**Screening crystals of space group R-3m for a target effective hole mass**

We have 10 crystals of space group R-3m and want the one whose effective hole mass is 1.26 mₑ, give or take 0.03 mₑ. Each candidate is calculated separately with PBEsol in VASP.

From earlier calculations we already know the minimum direct gap of each candidate:

| candidate | minimum direct gap (eV) |
|---|---|
| CsBiF4 | 4.6 |
| CsLaSe2 | 2.3 |
| Y2ScInN4 | 1.4 |
| KLaSe2 | 2.5 |
| RbLaSe2 | 2.5 |
| Al2CO | 0.6 |
| RbYS2 | 2.8 |
| LuSiO | 1.0 |
| RbLaO2 | 3.3 |
| YSb5O12 | 3.3 |

What helps in picking candidates is that, for crystals of space group R-3m, earlier results mostly pair a larger minimum direct gap with a larger effective hole mass.

I started with Y2ScInN4, which gives 0.54 mₑ. That is too low, so the next candidate should have a larger minimum direct gap: RbLaO2, with 3.3 eV. It gives 1.25 mₑ. So this crystal is the one, found after two runs.